# Search among films that contain titanium for a target density of states near the Fermi level

Which of 9 films that contain titanium has a density of states near the Fermi level of 0.343 states/eV per atom, within 0.010 states/eV per atom? Candidates are calculated one by one, using r2SCAN+D3(BJ)-ATM in the unnamed plane-wave code.

Previous calculations provide the mean nearest-neighbour distance for each candidate, as follows.

\begin{tabular}{lrrr}
\hline
candidate & crystal structure & film & mean nearest-neighbour distance (Å) \\
\hline
ZrTiC2(110) & P4/mmm & 11.4 Å & 2.20 \\
TiWSi2Ge2(110) & F222 & 8.2 Å & 2.51 \\
LaTiO3(100) & Pnma & 11.2 Å & 2.05 \\
Ti3MoSi2C6(100) & C2 & 14.5 Å & 1.91 \\
TiAl2(100) & Cmmm & 5.9 Å & 2.74 \\
TiGe2(100) & Fddd & 6.2 Å & 2.53 \\
HfTiSi3Ge(100) & C2 & 4.3 Å & 2.48 \\
Ti2CN(11-20) & R-3m & 9.0 Å & 2.05 \\
TiIrO4(100) & Cmmm & 9.5 Å & 1.92 \\
\hline
\end{tabular}

The selection draws on earlier results for films that contain titanium, in which a larger mean nearest-neighbour distance has mostly been accompanied by a higher density of states near the Fermi level.

1. TiGe2(100) was calculated first and gives 0.747 states/eV per atom.
2. Since the value is too high, the search moves to a smaller mean nearest-neighbour distance and takes TiIrO4(100) (1.92 Å), which yields 0.522 states/eV per atom.
3. Being too high, this points towards a smaller mean nearest-neighbour distance. The candidate Ti3MoSi2C6(100), with a mean nearest-neighbour distance of 1.91 Å, gives 0.293 states/eV per atom.

Search closed after three runs. On the results to date and the rule used to guide the search, the required crystal should have a mean nearest-neighbour distance between 1.91 Å and 1.92 Å. None of the candidates not yet tried falls within that range. The nearest result was that of Ti3MoSi2C6(100), at 0.293 states/eV per atom.